The runs below search for the strain along [100] under uniaxial stress that gives MgAl2Ga2CdO8 (Imm2) a uniaxial stress of 4.2 GPa, allowing 0.4 GPa either way. They were done with r2SCAN in VASP. Within this data set, results can only be looked up at -2, -1, +1 and +2 %.

Starting at −1 %, the calculation gives −2.2 GPa.

At this point the value is too low. The search continues on the side given by the fact that more stretching needs more tensile stress, which leads to +2 % and a result of 4.2 GPa.

The result is within the tolerance, so the search stops here.